# Screening of crystals of space group P2_1/c for a chosen band gap

Among 16 crystals of space group P2_1/c, I searched for one whose band gap is 3.41 eV to within 0.10 eV. Each candidate was calculated separately with LDA in CP2K 2026.2. Before these calculations, I relaxed all structures with PBEsol. Known mean atomic mass of the candidates:

```
candidate  mean atomic mass (u)
CsHSO4                     32.9
CsInTe3                   126.1
Ag2Te                     114.4
MgVBiO5                    45.5
FeAsS                      54.3
ZnGeN2                     41.5
La2ScInO6                  53.4
TiO2                       26.6
CaMgO4                     21.4
NaBS2                      24.5
Sn2P2O7                    37.4
La2CdSnO6                  60.5
MoO3                       36.0
CoSb2                     100.8
ZrO2                       41.1
TiSnPb2O6                  67.7
```

I guide the choice by a trend seen in earlier results for crystals of space group P2_1/c: those with a higher mean atomic mass mostly have a smaller band gap. My first calculation was for ZnGeN2. It gave 1.75 eV. The result is below the target. Next came CaMgO4, with a lower mean atomic mass of 21.4 u, which gave 3.36 eV. This is the crystal the search was meant to find, and no further candidates need checking.